Exercise: which of 11 crystals of space group Pm has a minimum direct gap of 0.408 eV, within 0.090 eV? The minimum direct gap is calculated with PBE in Quantum ESPRESSO 7.5, one candidate at a time.

From earlier calculations, the candidates have the following values of mean nearest-neighbour distance.

| candidate | mean nearest-neighbour distance (Å) |
|---|---|
| Ga3AlN4 | 1.935 |
| Al7InN8 | 1.912 |
| Al3GaAs2P2 | 2.406 |
| Si2GeSn3N8 | 1.845 |
| SiGeSn2O8 | 1.917 |
| GaAl3N4 | 1.910 |
| Li2H2SO | 1.425 |
| KNaH2S2 | 1.861 |
| Si2GeSnO8 | 1.851 |
| BeCd2HgSe4 | 2.467 |
| Al7BN8 | 1.813 |

For crystals of space group Pm, earlier results show that those with a larger mean nearest-neighbour distance mostly have a smaller minimum direct gap, so the choice follows mean nearest-neighbour distance.

1. First, Al3GaAs2P2. Its minimum direct gap comes out as 1.510 eV.
2. Too high, so the next pick has a larger mean nearest-neighbour distance: BeCd2HgSe4, 2.467 Å, giving 0.436 eV.

Its value matches 0.408 eV within the tolerance, so this is the crystal looked for.